### FeCo (WC type): thickness of a film with (11-20) faces required for a given mean nearest-neighbour distance

Question: at which thickness of a film with (11-20) faces does the mean nearest-neighbour distance of FeCo (WC type) reach 2.4203 Å, within 0.0010 Å? Answered by calculations with MEAM in LAMMPS 22 Jul 2025. Runs can be made only at 3.7, 5, 6.2 and 7.5 Å.

First run, at 5 Å: 2.4089 Å. The value is too low. One run does not give the direction, so a second run follows at 3.7 Å: 2.3885 Å.

The last step went the wrong way, so 7.5 Å, on the other side, is next. It gives 2.4200 Å. This is within the tolerance, and the search ends.